We want to know at which biaxial strain in the (0001) plane the mean nearest-neighbour distance of WMoSe2S2 (P3m1) reaches 2.4709 Å, within 0.0009 Å. We answer this with CHGNet 0.3.0+D3(BJ) calculations in the chgnet package. Runs are available at 0, +1, +2 and +3 % and at no other settings.

We begin at 0 % and obtain 2.4524 Å. The value obtained so far is too low. Since stretching a crystal usually moves its atoms apart, the next run uses +2 %, which gives 2.4642 Å. Fitting a straight line through the last two runs, we expect the target near +3.1 %. The closest setting available is +3 %, and there the result is 2.4703 Å. The target is reached at +3 %, where the result is 2.4703 Å. In total the search needed three runs.

For reference, the runs are listed below in the order in which they were made.

| strain (%) | mean nearest-neighbour distance (Å) |
|---|---|
| 0 | 2.4524 |
| 2 | 2.4642 |
| 3 | 2.4703 |